## Setting the density of ZrRuC (P-62m): a search over biaxial strain in the (11-20) plane

Target: a density of 8.952 g/cm³ for ZrRuC (P-62m), within 0.030 g/cm³. Variable: biaxial strain in the (11-20) plane. Method: PET-OMat-S in UPET 0.3.1. The available settings are limited to -2.4, -1.2, 0, +1.2 and +2.4 %.

The first run, at 0 %, gives 8.826 g/cm³. The value is too low. Since stretching a crystal usually lowers its density, the next setting is -2.4 %, which gives 9.098 g/cm³. From a straight line through the two latest results, the target is expected near -1.1 %. At -1.2 %, the nearest setting available, the result is 8.968 g/cm³. This meets the target of 8.952 g/cm³ within tolerance, so no further runs are needed.